The question is simple: for which share of Zn replaced by Ag does the mean nearest-neighbour distance of ZnPt (P4/mmm) come to 2.7668 Å, within a margin of 0.0080 Å? Calculations with PET-MAD-S 1.6 in UPET supply the answer. Only certain settings are open to the calculations here, namely 0, 25, 50, 75 and 100 %.

The opening run is made at 50 % and returns 2.7485 Å. This is below the target, but one run alone cannot say in which direction to move. A second run at 25 % gives 2.7030 Å.

The step took us in the wrong direction. Going the other way, to 75 %, yields 2.7878 Å. No setting meets the target of 2.7668 Å. It lies between the values for the adjacent settings 50 % and 75 %, and both fall outside the tolerance. 50 % comes closest, with 2.7485 Å. A simple linear interpolation puts the crossing point at around 62 %.